The aim is a band gap of 1.275 eV (tolerance 0.010 eV) for ScAl2InN4 (P3m1), to be reached by adjusting the biaxial strain in the (10-10) plane. All runs are carried out with the unnamed code at the rVV10 level. Only the settings -1, 0, +1 and +2 % can be used for runs.

Starting at +1 %, the calculation yields 1.389 eV.

The value is above the target, and the direction of change is not yet known, so +2 % is tried next. It gives 1.274 eV. Agreement with the target within the tolerance is reached, and the search is closed, two runs having been made.